The number of layers needed for a chosen minimum direct gap in BN (P-6m2)

For BN (P-6m2), which number of layers brings the minimum direct gap to 7.695 eV, within 0.010 eV? We calculate it with GLLB-SC, using GPAW 26.7.0. Before these calculations, the structures had been relaxed with rev-vdW-DF2. The available runs are at 1, 2, 3 and 4 layers only.

Run one, at 3 layers: 7.670 eV. The value falls short, but one run gives no direction. At 1 layer we get 7.875 eV. With the target between 1 layer and 3 layers, we pick 2 layers in the middle range and get 7.696 eV. This is close enough to 7.695 eV, within the tolerance. The search ends after three runs.